I want to know at which pressure the minimum direct gap of YH2F (P4/mmm) reaches 2.392 eV, within 0.020 eV. I answer this with vdW-DF-C09 calculations in SIESTA. The available runs cover 0, 1.5, 3 and 6 GPa and nothing in between.

I start at 0 GPa and get 2.466 eV.

My first run used a setting at one end of the available range, and the value came out too high. That left only the settings on one side. I ran 3 GPa next, and it gave 2.304 eV.

By a linear estimate from the last two runs, the target lies near 1.4 GPa. I run the closest available setting, 1.5 GPa, and get 2.383 eV.

This result meets the target within the tolerance, and three runs were enough.